Out of 14 crystals that contain platinum, which has a net spin moment per atom of 2.47 μB, within 0.05 μB? I computed candidates one after another with r2SCAN in Quantum ESPRESSO 7.5. Relaxation was done separately, with PBE.

The density of states near the Fermi level of every candidate is already known from previous calculations:

| candidate | DOS within 0.2 eV of the Fermi level (states/eV per atom) |
|---|---|
| Fe2Ni3Pt3 (Cmmm) | 0.525 |
| FeCo3Ni3Pt (P4mm) | 0.810 |
| MnFeNiPt (Pmmm) | 0.459 |
| FeCoNiPt (Pmmm) | 0.594 |
| FePt5 (P-3m1) | 1.049 |
| CoNi6Pt (P4/mmm) | 1.169 |
| MnFeCo3Pt3 (P4mm) | 0.679 |
| MnFe3Pd2Pt2 (P4mm) | 0.592 |
| CoCuPt (P3m1) | 0.799 |
| FeNi6Pt (P4/mmm) | 1.105 |
| Fe3NiPdPt (Pmm2) | 0.547 |
| MnFePt6 (P4/mmm) | 0.538 |
| MnCoPt (P3m1) | 0.722 |
| Fe6CoPt (P4/mmm) | 0.380 |

The choice uses a trend from earlier results for crystals that contain platinum: where the density of states near the Fermi level is higher, the net spin moment per atom is mostly smaller.

The first candidate is MnFeNiPt, with a net spin moment per atom of 2.07 μB.

Fell short. Next, Fe6CoPt, whose density of states near the Fermi level is lower at 0.380 states/eV per atom, gives 2.49 μB.

It matches 2.47 μB, which ends the search after two runs.